This record addresses the following question: which of 10 crystals of space group P-6m2 that contain nitrogen has an elastic constant C12 of 184 GPa, within 3 GPa? The elastic constant C12 is calculated for one candidate at a time with PET-MAD-S 1.6 in UPET 0.3.1. Values of volume per atom from earlier calculations are available for all candidates and are shown here.

```
candidate,volume per atom (Å³)
HfMo5N6,10.24
TaW2N3,10.34
TiNb2MoN4,10.36
W2Mo3N5,10.11
Li2TaNbN2Cl2,13.16
W3Mo2N5,10.12
Zr2TiNbN4,11.06
Na6PN,19.64
Ta2Nb3N5,10.85
Zr3HfNb4N8,11.25
```

For crystals of space group P-6m2 that contain nitrogen, earlier results indicate that volume per atom and elastic constant C12 mostly move in opposite directions. Candidates with a larger volume per atom are therefore expected to have a lower elastic constant C12.

HfMo5N6 is taken first. Its elastic constant C12 comes out as 198 GPa. To bring the result down, a crystal with a larger volume per atom is chosen, namely Zr3HfNb4N8 at 11.25 Å³, and it yields 145 GPa. A linear estimate from the last two results places the target near a volume per atom of 10.51 Å³. The closest remaining candidate is TiNb2MoN4, at 10.36 Å³, which yields 138 GPa. Contrary to the tendency assumed, TiNb2MoN4 gives a result further from the target. Other factors besides the volume per atom evidently play a part. Since the result is below target, TaW2N3 is chosen for its smaller volume per atom of 10.34 Å³. It gives 184 GPa. The result is close enough to 184 GPa, so this is the crystal that was looked for. The search took four runs.